**Finding the share of Cd replaced by Hg that gives CdTe (zinc blende) a chosen band gap**

We look for the share of Cd replaced by Hg at which CdTe (zinc blende) has a band gap of 0.19 eV, within 0.07 eV, using HSE06 in the unnamed code. The structures used here come from an earlier relaxation with PBE. Only the settings 0, 25, 50, 75 and 100 % are available for runs.

At 100 %, the first result is 0.00 eV.

Starting from an extreme setting gave a value that is too low. That leaves settings on one side only, and the next run, with 50 %, gives 0.58 eV.

A straight line through the two latest results hits the target at about 84 %. The closest setting is 75 %, with a result of 0.20 eV.

This meets the target of 0.19 eV within the tolerance, so no further runs are needed. In total the search took three runs.